At which biaxial strain in its plane does the band gap of WMoTe2S2 (single layer) reach 1.365 eV, within 0.010 eV? This is answered by calculations with PBEsol in VASP. The possible settings for a run are limited to 0, +1, +2 and +3 %, so the answer has to be found among these values.

We begin at +2 %, which yields 1.189 eV. The value lies below the target, and a single point does not tell the direction, so we try 0 % next and obtain 1.368 eV. This value satisfies the tolerance, so the protocol stops at this point. Interpolation between the calculated points suggests that 1.365 eV is met exactly at about +0.03 %.